# ZnCd3Se4 (Pm): mean nearest-neighbour distance controlled by pressure

Which pressure gives ZnCd3Se4 (Pm) a mean nearest-neighbour distance of 2.4460 Å, to within 0.0050 Å? Stillinger-Weber runs in LAMMPS settle this. Only the settings 0, 2, 4 and 8 GPa are available for runs.

Starting at 2 GPa, the result is 2.5116 Å. The result so far is too high. As pressure usually brings the atoms closer together, the search moves to 8 GPa, which yields 2.4430 Å.

The result is close enough to 2.4460 Å, and the search is complete after two runs. For exactly 2.4460 Å, interpolation between runs gives about 7.74 GPa.